### Tuning the mean nearest-neighbour distance of MgZn2HgTe4 (P-4m2) by strain along [100] under uniaxial stress

To find the strain along [100] under uniaxial stress giving MgZn2HgTe4 (P-4m2) a mean nearest-neighbour distance of 2.6921 Å (tolerance 0.0005 Å), a series of r2SCAN calculations was run in the unnamed plane-wave code. Settings other than -2.25, -1.5, -0.75 and 0 % cannot be run.

The first run, at 0 %, gives 2.7018 Å. The current result is too high. Since stretching a crystal usually moves its atoms apart, the next run uses -1.5 %, on the side this indicates. It gives 2.6955 Å. A linear estimate from the last two points puts the target near -2.31 %. The run at -2.25 %, the closest available setting, gives 2.6921 Å. The result is within the tolerance, so no further runs are needed. Total: three runs.

The runs described above are listed below in the order in which they were performed.

| strain (%) | mean nearest-neighbour distance (Å) |
|---|---|
| 0 | 2.7018 |
| -1.5 | 2.6955 |
| -2.25 | 2.6921 |